Using SevenNet 0.13.0 with SevenNet-l3i5, 10 crystals that contain copper are screened one at a time for a longitudinal speed of sound of 6.300 km/s, within 0.090 km/s.

From earlier calculations, the volume per atom of each candidate is:

| candidate | volume per atom (Å³) |
|---|---|
| Li2Al3CuO6 (C2/m) | 9.2 |
| AlCuPt2 (I-4m2) | 14.4 |
| Cu3Si2GeP6 (C2) | 18.4 |
| TiCdCu2Se4 (I-42m) | 24.2 |
| Cu6SnSb (P4/mmm) | 14.6 |
| CoNiCu (Imm2) | 10.9 |
| MgCd2Cu2HgO6 (Cm) | 14.5 |
| CuAuSnBi (P3m1) | 22.8 |
| CdCuO2 (R3m) | 14.3 |
| Ni2CuSn3 (R-3c) | 17.9 |

Earlier results for crystals that contain copper show that those with a larger volume per atom mostly have a lower longitudinal speed of sound. This guides the choice of candidates.

Run 1: MgCd2Cu2HgO6, with 4.270 km/s. Next, Li2Al3CuO6, picked for its smaller volume per atom of 9.2 Å³ because the last value was too low. It returns 6.263 km/s. Since this crystal fits, the search stops after two runs.